## Finding a suitable band gap among crystals of space group Pmma that contain oxygen

The question was which of 9 crystals of space group Pmma that contain oxygen would reach a band gap of 2.4 eV, to within 0.1 eV. To answer it, the band gap was calculated for one candidate after another with PBEsol, using Quantum ESPRESSO 7.5.

From earlier calculations, the volume per atom of every candidate was already known. These values are listed below.

```
candidate	volume per atom (Å³)
SnSiO4	22.2
LaYAl2O6	10.5
TaNbB2O8	8.8
ZrGeO4	12.4
NbVO4	17.6
KNaNb2O6	12.5
BaSrRu2O6	12.2
Ba2SO	25.3
InAu3O2	18.6
```

Since earlier results for crystals of space group Pmma that contain oxygen mostly paired a larger volume per atom with a smaller band gap, this was used to decide which candidate to try.

First, NbVO4 was calculated, giving a band gap of 0.0 eV.

To bring the value up, a candidate with a smaller volume per atom was needed. The choice was TaNbB2O8, at 8.8 Å³, and its result was 2.9 eV.

The last two results, joined by a straight line, pointed to a volume per atom of about 10.3 Å³. The next candidate was therefore LaYAl2O6, with 10.5 Å³, and it gave 3.9 eV.

For LaYAl2O6, the result went the wrong way, against the rule of thumb. The volume per atom was therefore not the whole story, and the search continued. Since the result was above the target, I moved to a larger volume per atom and took ZrGeO4 (12.4 Å³). This gave 2.4 eV.

Since this was close enough to 2.4 eV, this crystal was the one looked for and the search ended after four runs.